The problem is to find the strain along [11-20] under uniaxial stress at which the minimum direct gap of BN (P6_3/mmc) reaches 3.38 eV, within 0.01 eV. Calculations with GFN1-xTB in tblite 0.8.0 are used to answer it. Runs may be carried out at -2, -1, 0, +1 and +2 %, and at no other settings.

Starting at 0 %, we obtain 3.35 eV.

This value is too low. One run alone cannot show which way to go, so we next calculate at +1 %, with the result 3.32 eV.

A linear estimate from the last two results places the target near -1.0 %. We therefore run at -1 %, the nearest setting available, and obtain 3.38 eV.

This value is close enough to 3.38 eV, and the search is complete after three runs.